Using HSE06 in the unnamed code, we calculate the longitudinal speed of sound of 13 crystals of space group P-4m2 one by one until a value of 4.94 km/s, within 0.10 km/s, is found.

The table below lists the mean nearest-neighbour distance of the candidates, as obtained in earlier calculations.

```
candidate	mean nearest-neighbour distance (Å)
MgCdSe2	2.60
Al3CuP2S2	2.32
ZnGeP2	2.35
Al3CuP2Se2	2.39
ZrTiNi2Ge2	2.47
ZnSiP2	2.30
ScAlN2	1.97
MgCdTe2	2.81
Al3CuP2Te2	2.46
Cd2SeO	2.38
Ti2NiPtGe2	2.47
MgCdS2	2.48
Zn2SeO	2.18
```

Earlier results for crystals of space group P-4m2 show a tendency for the longitudinal speed of sound to be lower when the mean nearest-neighbour distance is larger. This is used to guide the selection.

1. For ScAlN2, the first candidate, the longitudinal speed of sound comes out as 8.85 km/s.
2. Since the result is too high, the next candidate should have a larger mean nearest-neighbour distance. We choose MgCdS2, with 2.48 Å, and obtain 4.97 km/s.

The search thus ends with this crystal, which meets the target within the tolerance.